## Working out the share of Hf replaced by Zr needed for a given lattice parameter a in Ba2CaHf3O9 (Amm2)

We used VASP with PBE to work out which share of Hf replaced by Zr gave Ba2CaHf3O9 (Amm2) a lattice parameter a of 4.1873 Å, allowing 0.0020 Å either way. Only the settings 0, 33.3, 66.7 and 100 % are admissible for the calculations.

To begin with we ran at 33.3 %, and the result was 4.1738 Å. Since the result was too low and one run said nothing about the direction, the next run went at 0 %. It came out at 4.1633 Å.

Going by a straight line through the two latest results, the target sat at roughly 76 %. The closest setting on offer was 66.7 %, which came out at 4.1826 Å. Since the last step had not gone far enough, we went on past it to 100 %. That gave 4.1943 Å. No available setting gave a result within the tolerance of the target. The two neighbours 66.7 % and 100 % straddled 4.1873 Å, and 66.7 % was the closer of them, with 4.1826 Å. A straight line through both results crossed the target near 80 %.